## Screening crystals of space group Amm2 that contain phosphorus by density of states near the Fermi level

Using GPAW with PBEsol, we calculate the density of states near the Fermi level of 10 crystals of space group Amm2 that contain phosphorus, one at a time, looking for a value of 0.44 states/eV per atom within 0.01 states/eV per atom.

The following table gives the volume per atom for each candidate, as found in earlier calculations.

| candidate | volume per atom (Å³) |
|---|---|
| TaNbMoP3 | 15.075 |
| TaCr2WP4 | 13.487 |
| ZnCu5BiAsP2 | 15.764 |
| CuPS2 | 15.400 |
| ZnCd5BiAsP2 | 24.437 |
| TaNb2P3 | 15.565 |
| TaRe2WP4 | 14.335 |
| TaWMoP3 | 14.658 |
| Sc3Ir2RuP3 | 14.733 |
| ZnSn5BiAsP2 | 25.746 |

In earlier results for crystals of space group Amm2 that contain phosphorus, crystals with a larger volume per atom have usually had a lower density of states near the Fermi level. The search makes use of this trend.

The first candidate is TaNbMoP3, whose density of states near the Fermi level comes out at 0.34 states/eV per atom.

To bring the value up, we pick a crystal with a smaller volume per atom: TaCr2WP4, at 13.487 Å³. This gives 0.44 states/eV per atom.

This crystal meets the requirement, so no further candidates need to be checked.